# Which of the crystals of three elements has the desired maximum zone-centre phonon frequency without LO shift?

Calculations with rev-vdW-DF2 in CP2K are used to identify which of 14 crystals of three elements reaches a maximum zone-centre phonon frequency without LO shift of 602.8 cm⁻¹, within 20.0 cm⁻¹. The candidates are treated one at a time. Each candidate's mean nearest-neighbour distance is known from earlier work of this kind and is shown in the following table.

| candidate | mean nearest-neighbour distance (Å) |
|---|---|
| TaW2Mo (F-43m) | 2.76 |
| SrAl2Te4 (I422) | 2.77 |
| HfSnS4 (P-3m1) | 2.58 |
| TaSeS (P-6m2) | 2.54 |
| CdBi4Te7 (P-3m1) | 3.12 |
| TaMoN (P4/nmm) | 2.18 |
| ReMoS4 (P-6m2) | 2.41 |
| HfSeS (C2/m) | 2.58 |
| ScAlN2 (R-3m) | 2.12 |
| Cd5Te4Se (I4/mmm) | 2.95 |
| ZnCdSe2 (P-4m2) | 2.54 |
| GeSb4Te7 (P-3m1) | 3.07 |
| ZrNbC2 (P4/mmm) | 2.29 |
| WSnS4 (P2/m) | 2.45 |

Earlier results for crystals of three elements show that those with a larger mean nearest-neighbour distance mostly have a lower maximum zone-centre phonon frequency without LO shift, and this guides the choice among the candidates.

Beginning with GeSb4Te7, the maximum zone-centre phonon frequency without LO shift is found to be 163.1 cm⁻¹. Too low, then. Moving to a smaller mean nearest-neighbour distance leads to ZrNbC2 (2.29 Å), for which the calculation returns 621.6 cm⁻¹. That matches the target of 602.8 cm⁻¹, so this crystal is the one being looked for.